## Which biaxial strain in the (001) plane gives FeAs (Pnma) the wanted volume per atom

At which biaxial strain in the (001) plane does the volume per atom of FeAs (Pnma) reach 13.63 Å³, within 0.05 Å³? We answer this with PET-OMat-S calculations in UPET 0.3.1. Settings available for runs: -3, -1.5, 0, +1.5 and +3 %. Intermediate values are not covered.

The first run, at 0 %, gives 13.36 Å³.

So far the result is too low. It is known that stretching a crystal usually gives it more volume, so +1.5 % is the next setting to try. It gives 13.60 Å³. That is close enough to the target of 13.63 Å³, and no further runs are needed.